For Sr2NbBiO6 (I4/m), we vary the pressure until the mean nearest-neighbour distance matches 2.1322 Å to within 0.0020 Å, calculated with PBEsol in VASP. Only the settings 0, 2.5, 5 and 7.5 GPa are admissible for the calculations.

We start at 0 GPa and obtain 2.1373 Å.

2.5 GPa is chosen next because the value is too high and pressure usually brings the atoms closer together. This run gives 2.1274 Å.

The target of 2.1322 Å lies between the results for the neighbouring settings 0 GPa and 2.5 GPa, but neither is within the tolerance. The closest is 2.5 GPa, with 2.1274 Å. Linear interpolation between the two places the target at about 1.3 GPa.